**Search over biaxial strain in the (0001) plane for a chosen minimum direct gap in AlSb (wurtzite)**

Runs with MS2 in VASP are used to find the biaxial strain in the (0001) plane at which AlSb (wurtzite) has a minimum direct gap of 1.331 eV, to within 0.020 eV. Calculations are available only at the following settings: 0, +0.75, +1.5 and +2.25 %.

Starting at 0 %, the result is 1.445 eV. The first run was made at a setting at one end of the range, and its value was too high, so only settings on one side remain. The next run therefore uses +0.75 %, which gives 1.337 eV. The result agrees with the target of 1.331 eV within the tolerance, so the search stops here.